**Search over strain along [010] under uniaxial stress for a chosen volume per atom of CaMgCl4 (C2/m)**

I search for the strain along [010] under uniaxial stress that gives CaMgCl4 (C2/m) a volume per atom of 24.74 Å³ (tolerance 0.02 Å³), calculating with PBE+D3(BJ) in the unnamed code. Runs are possible at -1, 0, +1 and +2 % only, so I have to work with those points.

Run 1, at 0 %, gives 24.85 Å³. The last result is too high, and stretching a crystal usually gives it more volume. I therefore chose -1 % as the next setting. Result: 24.74 Å³. This is close enough to 24.74 Å³, and the search ends.